This section determines the biaxial strain in the (001) plane at which the mean nearest-neighbour distance of SrCu2O3 (Cmmm) reaches 2.0065 Å, within 0.0020 Å. The answer is obtained from PBE calculations in Quantum ESPRESSO. The available runs are restricted to the settings -3, -2, -1 and 0 %.

At 0 %, the first run yields 2.0328 Å. As the current value is too high and stretching a crystal usually moves its atoms apart, the search moves to −2 %. The result there is 2.0060 Å. The target of 2.0065 Å is reached at −2 %, where the result is 2.0060 Å, after two runs. Interpolation between the runs places exactly 2.0065 Å at about −1.96 %.